# Finding the strain along [0001] under uniaxial stress at which ZnSnO3 (R-3) reaches a target effective hole mass

Calculations with PBEsol in VASP are used to determine the strain along [0001] under uniaxial stress at which the effective hole mass of ZnSnO3 (R-3) equals 2.427 mₑ, within a tolerance of 0.010 mₑ. Each run must use one of the following settings: -1, -0.5, 0, +0.5 and +1 %.

The first run, at +0.5 %, gives 2.485 mₑ. Too high so far. To find out which way the value moves, we try 0 % and obtain 2.536 mₑ. A linear estimate from the last two runs places the target near +1.07 %. We therefore run at +1 %, the closest setting available, and obtain 2.432 mₑ. This result lies within the tolerance of the target, and the search ends here.